Matching a prescribed electron affinity within a set of films with (110) faces

One at a time, 12 films with (110) faces are calculated with HSE06@PBE in GPAW until one gives an electron affinity of 4.322 eV within 0.100 eV. Crystal structures were relaxed beforehand with PBE. Earlier calculations give the band gap of each candidate, as listed below.

| candidate | crystal structure | film | band gap (eV) |
|---|---|---|---|
| Si(110) | diamond | 11.6 Å, H-capped | 1.618 |
| CaSeO3(110) | Pnma | 5.2 Å | 6.007 |
| HfSnS4(110) | Imma | 7.8 Å | 1.705 |
| InAs(110) | – | 13 Å, As at the surface | 0.901 |
| InAgS2(110) | I-42d | 8.4 Å | 2.131 |
| SiGe2Sn(110) | I-42d | 8.3 Å, H-capped | 1.580 |
| LiI(110) | rock salt | 6.4 Å | 4.080 |
| Al2O3(110) | C2/m | 8.6 Å | 4.947 |
| NbNO(110) | I4_1md | 8.4 Å | 3.117 |
| GeSiC2(110) | I-42d | 6.4 Å, H-capped | 3.510 |
| CaMgGe(110) | half-Heusler | 4.8 Å | 0.938 |
| ZnSe(110) | zinc blende | 18.3 Å | 2.436 |

The choice of candidates relies on a trend from earlier results for films with (110) faces: a larger band gap mostly goes with a smaller electron affinity.

The calculation for GeSiC2(110) comes first and returns 1.976 eV. Since the value is too low, InAs(110) is tried next, having a smaller band gap of 0.901 eV. It yields 4.286 eV. Since this agrees with the target of 4.322 eV, the search ends with this crystal.